Task: among 8 films with (010) faces, find one with an electron affinity of 3.94 eV ± 0.07 eV. Each candidate is calculated separately with vdW-DF2 in SIESTA. Before the property calculations, each structure was relaxed with PBEsol.

For every candidate, the band gap is already available from previous calculations and is listed below.

| candidate | crystal structure | film | band gap (eV) |
|---|---|---|---|
| PdSeS(010) | P2_1/c | 5.7 Å | 0.575 |
| NaLiY2Se4(010) | C2/m | 10.1 Å | 1.411 |
| GaInN2(010) | Cm | 6.7 Å | 0.890 |
| Pb2O3(010) | Cmcm | 5.5 Å | 1.610 |
| Ge3Sn(010) | P2_1/m | 4.1 Å, H-capped | 2.454 |
| CaCdS2O8(010) | Amm2 | 10.4 Å | 3.579 |
| KIO3(010) | P2_1/m | 6.4 Å | 3.826 |
| YTaO4(010) | P2/c | 10.8 Å | 4.099 |

Among films with (010) faces, a larger band gap has mostly gone with a smaller electron affinity in earlier results, and the search uses this.

First run: GaInN2(010), giving 4.84 eV.

Too high, so next comes a crystal with a larger band gap: Ge3Sn(010), at 2.454 eV. It gives 3.16 eV.

From the last two results, a linear estimate puts the target near a band gap of 1.728 eV. The next candidate is therefore Pb2O3(010), with 1.610 eV. It gives 3.94 eV.

This crystal is the one sought, and the search ends here.